### Finding the share of Ni replaced by Pt that gives YNi5 (P6/mmm) a target mean nearest-neighbour distance

We look for the share of Ni replaced by Pt at which YNi5 (P6/mmm) has a mean nearest-neighbour distance of 2.616 Å, within 0.010 Å, using PET-OMat-S calculations in UPET. Calculations are available only at the following settings: 0, 60, 80 and 100 %.

A first calculation at 80 % yields 2.653 Å. The value is above the target, but the direction is not yet known, so we try 60 %. This gives 2.621 Å. With this value inside the tolerance, no further runs are needed.